### Finding the strain along [1-100] under uniaxial stress that gives Hf2NbO6 (P-3m1) the wanted density

The task is to find out at which strain along [1-100] under uniaxial stress the density of Hf2NbO6 (P-3m1) equals 9.685 g/cm³, within 0.004 g/cm³, using calculations with PET-OMAD-S in UPET. One practical point before we go on: calculations can be done only at -1.5, -0.75, 0, +0.75 and +1.5 %.

At 0 %, the first calculation gives 9.664 g/cm³. Our result is too low, so we need to move the setting. We know that stretching a crystal usually lowers its density. That points us to -0.75 %, which gives 9.684 g/cm³. That is close enough to the target of 9.685 g/cm³, so the search stops here after two runs.